# Adjusting pressure to reach a target mean nearest-neighbour distance in AlGaIn2AsP3 (Pmm2)

Calculations with SevenNet-0+D3(BJ) in SevenNet are used to find at which pressure the mean nearest-neighbour distance of AlGaIn2AsP3 (Pmm2) equals 2.4196 Å, within 0.0020 Å. Calculations are available only at 0, 1, 2 and 3 GPa.

The search begins at 0 GPa, which gives 2.4292 Å. The value found up to this point is too high. Pressure usually brings the atoms closer together, so the search moves to 2 GPa, where the result is 2.4080 Å. By a linear estimate from the last two runs, the target lies at about 0.9 GPa. The closest setting that can be used is 1 GPa, and it gives 2.4183 Å. With 2.4183 Å at 1 GPa, the target is met. The search needed three runs.

Each of the runs described so far appears in the table below, in the order in which it was carried out.

\begin{tabular}{lr}
\hline
pressure (GPa) & mean nearest-neighbour distance (Å) \\
\hline
0 & 2.4292 \\
2 & 2.4080 \\
1 & 2.4183 \\
\hline
\end{tabular}